Tuning the mean nearest-neighbour distance of HfTi3NbN5 (R3m) through the biaxial strain in the (0001) plane

The question for HfTi3NbN5 (R3m) is this: at which biaxial strain in the (0001) plane does its mean nearest-neighbour distance come to 2.1658 Å, within 0.0009 Å? Calculations with PBE in VASP 6.6.1 will tell us. Here the choice is limited: a run can be performed at -1, -0.5, 0, +0.5 and +1 %, and at no other setting.

We begin at -0.5 %, where the calculation yields 2.1529 Å. So far the result is too low. Physics tells us that stretching a crystal usually moves its atoms apart, and following that hint we move to +0.5 %, where the value comes out at 2.1616 Å. By a linear estimate from the last two runs, the target should lie at about +0.98 %. The run at +1 %, the nearest setting available, gives 2.1660 Å. Since this is within the tolerance of the target, the search ends at this point.